We screen 10 crystals of three elements for a maximum zone-centre phonon frequency without LO shift of 335.02 cm⁻¹, allowing 20.00 cm⁻¹, with sequential PBEsol calculations in VASP.

All candidates come with a known mean atomic mass, given in the following table.

| candidate | mean atomic mass (u) |
|---|---|
| TaMn2Al (Heusler) | 79 |
| Zr3SiO8 (Cmmm) | 36 |
| Si5GeSn2 (P-42m) | 56 |
| Al2CoNi (Pmc2_1) | 43 |
| HfGaAu (half-Heusler) | 148 |
| Sr2PdSe3 (Immm) | 86 |
| Al3BSb4 (Amm2) | 72 |
| TlAsO4 (I-4) | 57 |
| K5Sr2Bi3 (I4/mmm) | 100 |
| Ga2AsN (P3m1) | 57 |

The choice of candidates follows a trend seen in earlier results for crystals of three elements. In these, a higher mean atomic mass usually comes with a lower maximum zone-centre phonon frequency without LO shift.

HfGaAu comes first, with a calculated maximum zone-centre phonon frequency without LO shift of 176.11 cm⁻¹. To bring the value up, we move to K5Sr2Bi3, which has a lower mean atomic mass (100 u). Its result is 126.63 cm⁻¹. Contrary to the rule of thumb, K5Sr2Bi3 takes the value further from the target. The mean atomic mass evidently does not decide the outcome alone, and the search goes on. Since the result is too low, the next candidate has a lower mean atomic mass. Al3BSb4 (72 u) gives 488.17 cm⁻¹. A straight line through the last two results puts the target at a mean atomic mass of about 84 u. Of the remaining candidates, Sr2PdSe3 comes closest (86 u) and gives 269.06 cm⁻¹. From a straight line through the two most recent results, the target corresponds to a mean atomic mass of about 82 u. The closest remaining crystal is TaMn2Al (79 u), with a result of 348.04 cm⁻¹. With this result inside the tolerance, the search identifies this crystal and concludes after five runs.